**A search among crystals of four elements for a given formation energy: progress report**

Among 9 crystals of four elements, we want one with a formation energy of -0.633 eV/atom, accepting a deviation of up to 0.060 eV/atom. The candidates are run one by one with PBEsol in VASP. The mean atomic mass is already known for each candidate and is listed in the table below.

| candidate | structure | mean atomic mass (u) |
|---|---|---|
| La2GaBiBr3 | P4/mmm | 113.75 |
| Nb3Co3SiGe2 | P-62m | 69.87 |
| KYIrO4 | I4mm | 54.89 |
| Mg3Zn2CuO6 | Cm | 30.27 |
| Na2NdBiSb | P4/nmm | 104.19 |
| Al2CoNi4Si3 | Amm2 | 43.19 |
| MgMnCdO3 | P3m1 | 39.94 |
| LaY3Al4O12 | Im-3m | 35.28 |
| NiPd2IrGe4 | Pm | 94.28 |

A useful guide comes from earlier results for crystals of four elements: where the mean atomic mass is higher, the formation energy is mostly higher as well.

The search begins with Mg3Zn2CuO6, with a formation energy of -1.901 eV/atom. The result is below the target, which points to a crystal with a higher mean atomic mass. Next is Nb3Co3SiGe2 (69.87 u), giving -0.555 eV/atom. That is too high, so the next candidate should have a lower mean atomic mass. We chose KYIrO4, whose mean atomic mass is 54.89 u, and it gives -1.850 eV/atom. After three runs, we stop here without a suitable crystal. To meet the target of -0.633 eV/atom, the mean atomic mass should lie between 54.89 u and 69.87 u, as both our results and the search rule indicate. No remaining candidate has mean atomic mass in that interval. The closest we came was Nb3Co3SiGe2, with -0.555 eV/atom.